The search covers 8 crystals that contain niobium, looking for a density of 7.499 g/cm³ within 0.300 g/cm³. I calculated the density for one candidate at a time, with PBEsol in VASP.

Before starting, we already had the mean atomic mass for all candidates, given in the following table.

```
candidate,structure,mean atomic mass (u)
TaNb2W3,Cmmm,153.05
NbSi4C5,P3m1,26.53
ZrTaNb4N6,C2/m,60.65
Ca2NbSnO6,Pmm2,38.78
Nb6InSi,Pm-3,87.54
NaLiNb2O6,R3m,31.17
TiTaNb2Ru4,Amm2,102.36
Nb2SN,P6_3/mmc,57.97
```

The choice is guided by earlier results for crystals that contain niobium: in those, a higher mean atomic mass mostly came with a higher density.

Starting with ZrTaNb4N6, the calculated density is 9.396 g/cm³. That is too high, so the next candidate should have a lower mean atomic mass: NaLiNb2O6, with a mean atomic mass of 31.17 u. It gives 4.199 g/cm³. The last two results, joined by a straight line, reach the target at a mean atomic mass near 49.89 u. Nb2SN is the nearest remaining candidate, at 57.97 u, and comes out at 7.298 g/cm³. This is close enough to the target of 7.499 g/cm³, so the search ends here, after three runs.